The strain along [100] under uniaxial stress at which the density of W3MoO12 (I4mm) reaches 6.159 g/cm³, within 0.008 g/cm³, is sought by calculations with r2SCAN in VASP 6.6.1. Runs are restricted to -2.4, -1.2, 0, +1.2 and +2.4 %.

The initial calculation is performed at 0 % and yields 6.206 g/cm³. Because stretching a crystal usually lowers its density, and the value so far is too high, the search was moved to +1.2 %. A value of 6.163 g/cm³ was found. This lies within the tolerance of the target, and the search is stopped here.